Here the search runs over 11 crystals of space group Immm, seeking a mean nearest-neighbour distance of 2.70 Å within 0.04 Å. We compute one candidate at a time, with PBE in GPAW 26.7.0.

For each candidate the mean atomic mass is known in advance, as shown in the following table.

| candidate | mean atomic mass (u) |
|---|---|
| HgPb2Se3 | 142 |
| Si2GeSnO8 | 31 |
| GaIn2S3 | 66 |
| CdPb2Se3 | 127 |
| TiSn3O8 | 44 |
| ZnPb2Se3 | 119 |
| Sn3Se2S | 91 |
| CsO | 74 |
| ZrNbGe2 | 82 |
| Cd3TeSe2 | 104 |
| Ta2NbV2C5 | 62 |

For crystals of space group Immm, previous results suggest that the mean nearest-neighbour distance is mostly larger where the mean atomic mass is higher. The choice is guided by this.

We start with CsO, whose mean nearest-neighbour distance comes out as 2.24 Å. To bring the value up, we pick ZnPb2Se3, whose mean atomic mass of 119 u is higher. This yields 2.82 Å. The linear estimate from the last two results places the target near a mean atomic mass of 110 u. The closest remaining candidate is Cd3TeSe2, at 104 u, which yields 2.85 Å. Contrary to the rule of thumb, Cd3TeSe2 takes us further from the target. The mean atomic mass is clearly not the only factor, and the search goes on. To bring the value down, we pick Sn3Se2S, whose mean atomic mass of 91 u is lower. This yields 2.96 Å. Here the rule of thumb fails, since Sn3Se2S moves the result away from the target. We bear in mind that the mean atomic mass is not all that counts and continue. To bring the value down, we pick ZrNbGe2, whose mean atomic mass of 82 u is lower. This yields 2.70 Å. The search is therefore over: this crystal meets the requirement.